The strain along [001] under uniaxial stress is sought at which RuSi (CsCl type) has a density of 8.92 g/cm³, within 0.01 g/cm³, using calculations with PBEsol in VASP 6.6.1. No settings other than -4.5, -3, -1.5 and 0 % were accessible to the calculations.

At 0 %, the first run yields 8.70 g/cm³. It is known that stretching a crystal usually lowers its density. As the current value is too low, the next run uses −1.5 % and gives 8.78 g/cm³. A straight line through the last two runs reaches the target at about −4.1 %. The nearest available setting, −4.5 %, gives 8.92 g/cm³. The result meets the target of 8.92 g/cm³ within the tolerance, so the search stops here.